### Search over strain along [1-100] under uniaxial stress for a chosen transverse strain of TaMoTe2Se2 (P-6m2)

The question here is which strain along [1-100] under uniaxial stress brings the transverse strain of TaMoTe2Se2 (P-6m2) to -0.36 %, within 0.06 %. I ran rev-vdW-DF2 in VASP to find it. The available runs cover -2.4, -1.2, +1.2 and +2.4 % and nothing in between.

The run at +2.4 % comes out at -0.64 %.
With the value too low, I used what is known from physics: a crystal that is stretched in one direction usually shrinks across it. That pointed me to +1.2 %, and the run gave -0.33 %.
That is close enough, so no further runs were needed.